At which biaxial strain in the (10-10) plane does the density of MgZn5Se6 (P3m1) come to 5.08 g/cm³ within 0.01 g/cm³? This was determined from a series of LDA calculations performed with VASP 6.6.1. Runs are available at -0.8, 0, +0.8 and +1.6 % and at no other settings.

Starting at +1.6 %, we obtain 5.03 g/cm³. Given that stretching a crystal usually lowers its density, and that the value found so far is too low, the search continues at 0 %. The result there is 5.12 g/cm³.

A linear estimate based on the last two points places the target near +0.71 %. We therefore ran at +0.8 %, the closest setting available, and obtained 5.08 g/cm³. With the target of 5.08 g/cm³ now matched within the tolerance, the search ends after three runs.